## BaTi2PbO6 (Pmm2): finding the biaxial strain in the (001) plane that gives the wanted minimum direct gap

For BaTi2PbO6 (Pmm2), which biaxial strain in the (001) plane gives a minimum direct gap of 2.309 eV? A result within 0.030 eV counts. We find out with PBEsol in GPAW 26.7.0. The calculations can be done at -3, -1.5, 0, +1.5 and +3 %. No other settings are available.

Our first setting is 0 %. It gives 2.139 eV. This is below the target. One point alone shows no direction, so we add a run at +3 %. It gives 1.942 eV. A straight line through the last two points meets the target at roughly -2.6 %. So we try -3 % next. The result is 2.582 eV. One result at -3 % and one at 0 % bracket the target. So we go to -1.5 %, in between. It gives 2.320 eV. The search ends here, after four runs, since this result meets the target within the tolerance.